# Which biaxial strain in the (001) plane gives LiCl (rock salt) the wanted in-plane stress

For LiCl (rock salt), we vary the biaxial strain in the (001) plane and calculate the in-plane stress with PET-MAD-S 1.6 in UPET 0.3.1 until it meets 1.20 GPa, within 0.10 GPa. Only the settings -2, -1, +1 and +2 % are available for runs.

We start at -2 % and obtain -1.55 GPa. Because more stretching needs more tensile stress, a result that is too low points to -1 % as the next setting. That run gives -0.73 GPa.

The last two runs, joined by a straight line, point to roughly +1.4 %. At +1 %, the nearest available setting, the result is 0.63 GPa. A straight line through the two latest results meets the target near +1.8 %, so the next run uses +2 % and returns 1.19 GPa. The target of 1.20 GPa is met within the tolerance, so no further run is needed.